# Searching films that contain indium for a chosen electron affinity

The target is an electron affinity of 4.43 eV, within 0.04 eV, and the candidates are 10 films that contain indium. Calculations with r2SCAN in GPAW 26.7.0 are run for one of them at a time. Before these calculations, the structures had been relaxed with a different method, PBEsol. The table below gives the band gap of the candidates, as found in earlier calculations.

| candidate | crystal structure | film | band gap (eV) |
|---|---|---|---|
| In2Tl3I5(110) | – | 15 Å, In at the surface | 1.207 |
| In2SbAs(110) | – | 9 Å, Sb at the surface | 0.898 |
| InCuSe2(110) | I-42d | 12.2 Å | 0.698 |
| InTlI2(010) | – | 12 Å, Tl at the surface | 1.522 |
| Ga4InAs5(100) | I-4 | 4.6 Å | 0.695 |
| Al5InAs6(010) | Cm | 6.1 Å | 0.543 |
| GaIn4P5(100) | Imm2 | 8.2 Å | 1.555 |
| GaIn2P3(100) | I-4m2 | 6.1 Å | 0.622 |
| In2SbP(11-20) | R3m | 8.8 Å | 1.241 |
| GaInBP3(11-20) | P3m1 | 7.5 Å | 1.105 |

In earlier results for films that contain indium, the band gap and the electron affinity mostly move in opposite directions: a larger band gap tends to come with a smaller electron affinity. This informs which candidate we take.

Our first choice is In2SbP(11-20). The result is 3.82 eV. The value falls short, so we go to In2SbAs(110), whose band gap of 0.898 eV is smaller. We obtain 3.74 eV. Contrary to the rule of thumb, In2SbAs(110) took us further from the target. The band gap alone does not decide the outcome, and we carry on. We are below the target, so we move to a smaller band gap and take Al5InAs6(010) (0.543 eV). The result is 5.02 eV. The straight line through the two most recent results meets the target at a band gap near 0.707 eV. So InCuSe2(110) is next, at 0.698 eV, and it gives 4.42 eV. This is the crystal we were looking for, and the search ends here.